Which of 11 films with (100) faces has a minimum direct gap of 2.17 eV, within 0.10 eV? To answer this, candidates are calculated one after another using r2SCAN in the unnamed plane-wave code.

The mean nearest-neighbour distance of each candidate is known from earlier calculations and is listed below.

| candidate | crystal structure | film | mean nearest-neighbour distance (Å) |
|---|---|---|---|
| In2CuAsSe2(100) | I-4m2 | 4.2 Å | 2.4828 |
| MgTaNbO6(100) | P-42_1m | 9.5 Å | 1.9076 |
| CuBiTeO(100) | P4/nmm | 8.0 Å | 2.3229 |
| Zn4BeTe2Se3(100) | Imm2 | 8.1 Å | 2.4038 |
| TeO2(100) | P2_12_12_1 | 6.4 Å | 1.8712 |
| SnO2(100) | rutile | 14.5 Å | 2.0382 |
| LiGeBO4(100) | I-4 | 4.5 Å | 1.5635 |
| SnSiO4(100) | I-4 | 5.3 Å | 1.6924 |
| In5Sb2P3(100) | Imm2 | 4.3 Å | 2.5576 |
| Cu2GeS3(100) | Imm2 | 7.5 Å | 2.2122 |
| CaZnBiF(100) | P4/nmm | 8.4 Å | 2.4538 |

Previous results show a tendency, within films with (100) faces, for a larger mean nearest-neighbour distance to go with a smaller minimum direct gap. This informs the order in which candidates are examined.

1. A first calculation, for In2CuAsSe2(100), returns 0.75 eV.
2. Since the result is below the target, SnO2(100) is chosen next for its smaller mean nearest-neighbour distance of 2.0382 Å. Its result is 2.10 eV.

This crystal is therefore the one being looked for.